To find which of 9 crystals that contain barium reaches a maximum zone-centre phonon frequency without LO shift of 811.2 cm⁻¹ (within 10.0 cm⁻¹), I calculated candidates one after the other using HSE06 in the unnamed plane-wave code.

Each candidate's mean atomic mass was known in advance:

```
candidate                  mean atomic mass (u)
BaGe5 (P6/mmm)                             83.4
Ba2NbGaO6 (P4/mmm)                         53.3
Ba2HfTiO6 (P4/mmm)                         59.7
BaTi2PbO6 (Pmm2)                           53.6
BaCaTi2O6 (Pmm2)                           36.9
BaNbO3 (cubic perovskite)                  55.6
BaSrTi2O6 (Pmm2)                           41.7
BaTiO3 (R3m)                               46.6
BaSiO3 (cubic perovskite)                  42.7
```

Earlier results for crystals that contain barium show that those with a higher mean atomic mass mostly have a lower maximum zone-centre phonon frequency without LO shift, so I used that to guide the choice. First up was BaNbO3, with a result of 529.5 cm⁻¹. With the result too low, BaCaTi2O6 came next because of its lower mean atomic mass (36.9 u). It gave 822.4 cm⁻¹. The last two results, joined by a straight line, point to a mean atomic mass of about 37.6 u. Among those left, BaSrTi2O6 is closest with 41.7 u. Its result was 803.2 cm⁻¹. This one fits, and the search ended after three runs.